### Screening crystals that contain strontium for a chosen longitudinal speed of sound

Target: a longitudinal speed of sound of 3.362 km/s, with a tolerance of 0.100 km/s, from a pool of 15 crystals that contain strontium. We calculate candidates one by one with PBEsol in Quantum ESPRESSO.

For each candidate, the volume per atom is already known from earlier calculations, as listed here.

```
candidate,structure,volume per atom (Å³)
SrPd5,P6/mmm,18.11
BaSrTe2,P4/mmm,39.22
Sr3SbN,Pm-3m,27.00
SrTaO3,cubic perovskite,12.98
SrCd,CsCl type,31.42
K2SrSb2O7,I4/mmm,14.28
Sr3AsCl3,Pm-3m,31.12
Sr2SiCN4,C2/m,17.58
SrHCl,P6_3/mmc,19.10
K2SrNb2O7,I4/mmm,14.21
Sr6BiSbN2,Fm-3m,27.31
SrAgO2,P4/mmm,14.53
SrCaOsH6,F-43m,11.08
RbSr2AsI2,P-6m2,38.04
SrCaFe4As4,Cmmm,16.46
```

In earlier results for crystals that contain strontium, the longitudinal speed of sound was mostly lower where the volume per atom was larger. This tells us which candidate to try next.

For SrHCl, the first candidate, the longitudinal speed of sound is 4.530 km/s. Too high. We move to a larger volume per atom and take Sr3AsCl3, with 31.12 Å³, which gives 4.380 km/s. Since that is too high, we choose BaSrTe2, with a larger volume per atom of 39.22 Å³, and obtain 3.428 km/s. That matches the target 3.362 km/s within the tolerance, so this is the crystal we wanted.